## Thickness of a film with (001) faces required for a chosen mean nearest-neighbour distance in SrCaSi (Pnma)

At what thickness of a film with (001) faces does the mean nearest-neighbour distance of SrCaSi (Pnma) reach 3.056 Å, within 0.004 Å? We answer this with PET-OMat-S calculations in UPET 0.3.1. The settings open to us are limited to 4.5, 9, 13.5 and 18 Å.

A first calculation at 9 Å yields 3.031 Å.
The value lies below the target, so a second point at 18 Å was calculated to fix the direction. It gives 3.071 Å.
Between 9 Å and 18 Å the target must be crossed, so 13.5 Å comes next. It gives 3.055 Å.
That falls within the tolerance, which ends the search after three runs.